The density of ScIn3N4 (P3m1) as a function of the biaxial strain in the (0001) plane

Our aim is a density of 6.15 g/cm³ for ScIn3N4 (P3m1), within 0.01 g/cm³, by choosing the biaxial strain in the (0001) plane. We find the right setting through PET-MAD-S 1.6 calculations done with UPET. Calculations can be run only at the settings -1.6, -0.8, 0, +0.8 and +1.6 %.

We begin at 0 %, which gives 6.05 g/cm³.

The result is too low. Physics helps with the next choice here: stretching a crystal usually lowers its density. Following this, we move to -1.6 %, which gives 6.15 g/cm³. This value is close enough to the target, so the search is finished.